Here there are 13 crystals that contain lead, and the goal is the one whose minimum direct gap comes to 2.396 eV, within 0.090 eV. Each candidate is calculated separately with PBE0, using VASP. Before any of this, the structures had been relaxed with a different method, PBE.

To guide the choice, this is the mean atomic mass of every candidate, already known:

| candidate | mean atomic mass (u) |
|---|---|
| SrTi2PbO6 (I4mm) | 49 |
| CdPbF4 (P4/mmm) | 66 |
| Sr2TiPbO6 (I4/m) | 53 |
| BaTi2PbO6 (I4mm) | 54 |
| PbSe (zinc blende) | 143 |
| Li2PbO2 (C2/c) | 51 |
| Mg2ZnPbTe4 (R3m) | 104 |
| TiSnPb2O6 (P4mm) | 68 |
| YTaPb2S6 (C2/m) | 88 |
| PbTiO3 (P4mm) | 61 |
| SnPbO3 (Amm2) | 75 |
| CdPbSeS (P3m1) | 108 |
| Cd2PbSe2S (I-4m2) | 104 |

Among earlier results for crystals that contain lead, those with a higher mean atomic mass mostly have a smaller minimum direct gap, so that is what guides the choice here.

1. Our first pick is TiSnPb2O6. It comes out at 4.026 eV.
2. The result is too high, so a crystal with a higher mean atomic mass comes next: Mg2ZnPbTe4, with a mean atomic mass of 104 u. It gives 2.799 eV.
3. The linear estimate from the last two results is a mean atomic mass of about 116 u. Of those left, CdPbSeS is nearest, with 108 u, and it comes out at 2.612 eV.
4. The value lies above the target. A crystal with a higher mean atomic mass should help, so PbSe (143 u) is next, giving 2.364 eV.

With that result, close to 2.396 eV, this crystal is the one the search was looking for.